### Control of the c-axis phonon-limited resistivity at 300 K of Ti (hcp) by the pressure

Calculations with PBEsol in the unnamed code are used to find the pressure that brings the c-axis phonon-limited resistivity at 300 K of Ti (hcp) to 47.5 μΩ cm, within 0.2 μΩ cm. Calculations are available only at the following settings: 0, 1.5, 3 and 4.5 GPa.

The first run, at 0 GPa, gives 50.6 μΩ cm. A value that is too high at an extreme setting leaves one direction open. The search moves to 3 GPa, which gives 47.4 μΩ cm. The result meets the target of 47.5 μΩ cm within the tolerance, so no further run is needed. The search took two runs. Interpolation between the runs places exactly 47.5 μΩ cm at about 2.91 GPa.